**Selecting from crystals that contain germanium by bulk modulus**

Using LDA in SIESTA, we calculate the bulk modulus of 11 crystals that contain germanium one by one until a value of 74 GPa, within 6 GPa, is found.

Earlier calculations provide the volume per atom for every candidate. These values are collected below.

```
candidate  structure  volume per atom (Å³)
GeSnSe2S2       P3m1                21.342
GeSnPb2        P-4m2                34.345
Ga2Ge2S5       P-3m1                18.477
GeTe       rock salt                25.969
Ge2SeS          R-3m                20.418
Ge2Bi2Se5      P-3m1                25.107
ScGe4Sn3       Pm-3m                22.558
TiMnIrGe       F-43m                12.893
TiGe       rock salt                16.532
Ge3Pb          P-4m2                26.776
GeSnO4          Cmmm                10.776
```

For crystals that contain germanium, earlier results indicate that the bulk modulus is mostly lower when the volume per atom is larger. The search makes use of this.

We start with GeSnPb2, which gives 42 GPa. Because this is too low, the search moves to Ge3Pb, a crystal with a smaller volume per atom of 26.776 Å³. Its result is 55 GPa. The last two results define a straight line that reaches the target at a volume per atom of about 15.714 Å³. The nearest candidate still available is TiGe, with 16.532 Å³, and its result is 128 GPa. A straight line through the last two results puts the target at a volume per atom of about 24.110 Å³. Of the crystals left, Ge2Bi2Se5 comes nearest, with 25.107 Å³, and gives 53 GPa. A linear estimate from the last two results places the target near a volume per atom of 22.706 Å³. The closest remaining candidate is ScGe4Sn3 (22.558 Å³), which yields 70 GPa. This crystal is therefore the one that was sought, and the search ends after five runs.